Screening of crystals of space group P-6m2 for a given maximum zone-centre phonon frequency without LO shift

Which of 13 crystals of space group P-6m2 has a maximum zone-centre phonon frequency without LO shift of 1289.0 cm⁻¹, within 30.0 cm⁻¹? Maximum zone-centre phonon frequency without LO shift is calculated for one candidate at a time with MACE-MPA-0+D3(BJ) in MACE.

For each candidate, the mean nearest-neighbour distance from earlier calculations is listed below.

```
candidate	mean nearest-neighbour distance (Å)
In2TeSe	2.7497
BaSrPt2O6	2.2003
B2PN	1.6542
MgSc2SnO6	2.0070
Y5GaN6	2.2504
ScAlBi2O6	2.0474
Mg2PBr	2.6015
Lu2ScAlO6	1.9970
InSe	2.6603
Al2TeSe	2.5325
Lu2GaInO6	2.0570
MgSc2SiO6	1.8758
Y2GaInSe6	2.6508
```

The choice of the next candidate follows a trend seen in earlier results for crystals of space group P-6m2: a larger mean nearest-neighbour distance mostly comes with a lower maximum zone-centre phonon frequency without LO shift.

1. First calculated: MgSc2SiO6, with a maximum zone-centre phonon frequency without LO shift of 1030.7 cm⁻¹.
2. Below target. A candidate with a smaller mean nearest-neighbour distance is taken: B2PN, mean nearest-neighbour distance = 1.6542 Å, giving 1306.9 cm⁻¹.

This crystal is the one that was looked for.